## Selecting a crystal with a set mean nearest-neighbour distance from crystals that contain lead

Task: find which of 15 crystals that contain lead has a mean nearest-neighbour distance of 2.81 Å, within 0.04 Å. The mean nearest-neighbour distance is calculated for one candidate at a time with r2SCAN+rVV10 in VASP 6.6.1. The mean atomic mass is available for all candidates beforehand:

| candidate | structure | mean atomic mass (u) |
|---|---|---|
| PbSe | Cmcm | 143.09 |
| ZnPbO2 | P4mm | 76.14 |
| SnPb3O4 | I4mm | 100.54 |
| ScPbPCl2 | P-6m2 | 70.81 |
| HgPbS2 | R3m | 117.98 |
| Si4Ge4Pb3C3 | R3m | 75.75 |
| WPbSe2S2 | P3m1 | 102.18 |
| PbTe | zinc blende | 167.40 |
| ZnPb3O4 | P4mm | 93.87 |
| Pb3TeSe2 | C2/c | 151.19 |
| Sn3PbSe4 | Pm-3m | 109.90 |
| PbTiO3 | cubic perovskite | 60.61 |
| NbPb2BiO6 | Pmm2 | 81.23 |
| Pb4Se3S | Pmm2 | 137.22 |
| SnPb | CsCl type | 162.95 |

In earlier results on crystals that contain lead, mean atomic masses and mean nearest-neighbour distances mostly rise together, a higher mean atomic mass going with a larger mean nearest-neighbour distance. The search relies on this.

1. PbTe comes first and gives 3.13 Å.
2. The result lies above the target, so the search moves to a lower mean atomic mass. PbSe, at 143.09 u, gives 2.81 Å.

The crystal therefore meets the target 2.81 Å, which completes the search.